# Finding the share of Y replaced by Al that gives Y3InN4 (Pmmm) a target lattice parameter a

The goal is a lattice parameter a of 3.22 Å, within 0.02 Å, for Y3InN4 (Pmmm), and the setting we vary is the share of Y replaced by Al. All runs use r2SCAN in VASP 6.6.1. Because runs can only be done at 0, 33.3, 66.7 and 100 %, the question has to be settled at one of these settings.

The first run, at 100 %, gives 2.96 Å. The first run used the setting at the very end of the range, and its result came out too low. That leaves only the settings on one side of it, so the next run used 66.7 %, which gave 3.19 Å. The value changed the right way but fell short, so we push on to 0 %, which yields 3.44 Å. Because the runs at 0 % and 66.7 % lie on either side of the target, we run at 33.3 % next and obtain 3.27 Å. The target of 3.22 Å lies between the results for 33.3 % and 66.7 %, two neighbouring settings, and neither is close enough to count. The search therefore ends with 66.7 % as the closest setting, at 3.19 Å. Linear interpolation between the two results suggests the target would be reached at about 54 %.